## Identification of a crystal with a specified mean nearest-neighbour distance among crystals of three elements

A mean nearest-neighbour distance of 2.4365 Å, within 0.0300 Å, is to be found among 10 crystals of three elements. Calculations with SevenNet-l3i5 in SevenNet are carried out for one candidate at a time. The table below lists the known mean atomic mass of each candidate.

| candidate | mean atomic mass (u) |
|---|---|
| Ge2SnS3 (I4/mmm) | 60 |
| Hg5Te4S (R3m) | 155 |
| V12Al3Sn (Fm-3) | 51 |
| Mg3ZnO4 (I4/mmm) | 25 |
| Sn5TeS4 (I4/m) | 85 |
| AlCo2Mo (P4/mmm) | 60 |
| KBiO3 (R-3c) | 59 |
| Ga4AsP3 (Amm2) | 56 |
| HfTiN (P-42_1m) | 80 |
| FeNi2S4 (spinel) | 43 |

For crystals of three elements, a higher mean atomic mass has mostly been found to go with a larger mean nearest-neighbour distance in earlier results, and the choice of the next candidate is guided accordingly.

As the first candidate, Ge2SnS3 is taken. Its mean nearest-neighbour distance comes out as 2.5997 Å.

To lower the result, a crystal with a lower mean atomic mass is required, and V12Al3Sn, with 51 u, is selected. It gives 2.4367 Å.

After two runs, V12Al3Sn is found to meet the target, with 2.4367 Å.